Which of the crystals that contain arsenic has the target minimum direct gap?

Using PBEsol in Elk, we go through 14 crystals that contain arsenic one by one, looking for a minimum direct gap of 1.66 eV within 0.06 eV. The geometries come from an earlier relaxation with r2SCAN. Below is the mean atomic mass for all candidates, known before the search starts.

| candidate | structure | mean atomic mass (u) |
|---|---|---|
| Al4AsP3 | Pm | 34.47 |
| GaAs | zinc blende | 72.32 |
| CaMg2AsP | P3m1 | 38.92 |
| LiGa3As2Se2 | P-4m2 | 65.49 |
| Ca2AuAs | Heusler | 88.01 |
| InAgAsCl | P3m1 | 83.27 |
| Al6SbAs5 | P3m1 | 54.86 |
| SrMg2AsP | P3m1 | 48.43 |
| ScPdAs | half-Heusler | 75.43 |
| B2SbAs | R3m | 54.58 |
| Al2SbAs | P3m1 | 62.66 |
| Ba2AuAs | Heusler | 136.64 |
| Al3InAsP3 | Pmm2 | 45.45 |
| SrCa2As2 | P-3m1 | 63.52 |

Past results for crystals that contain arsenic point the way: a higher mean atomic mass has mostly come with a smaller minimum direct gap, and the choice follows from that.

The first candidate is InAgAsCl, and its minimum direct gap comes out as 0.24 eV. Below the target. Al4AsP3 has a lower mean atomic mass, 34.47 u, and gives 1.68 eV. That fits the target of 1.66 eV, so this crystal is the answer.